# Mean nearest-neighbour distance of BaNi2P2 (I4/mmm) as a function of biaxial strain in the (001) plane

At which biaxial strain in the (001) plane does BaNi2P2 (I4/mmm) attain a mean nearest-neighbour distance of 2.4730 Å, to within 0.0020 Å? This was determined from PBE calculations performed with GPAW. Calculations are available only at the following settings: -2, -1, 0, +1 and +2 %.

The first setting, 0 %, gives a value of 2.4802 Å. Because stretching a crystal usually moves its atoms apart, a value that is too high indicates on which side the target lies. The next run was therefore made at -2 % and yielded 2.4672 Å.

A straight line through the last two runs reaches the target at about -1.1 %. The nearest available setting, -1 %, gives 2.4730 Å. This lies within the tolerance of the target value, and the search therefore stops here.

The complete set of runs is given in the following table, ordered as they were performed.

```
strain (%)  mean nearest-neighbour distance (Å)
0                                        2.4802
-2                                       2.4672
-1                                       2.4730
```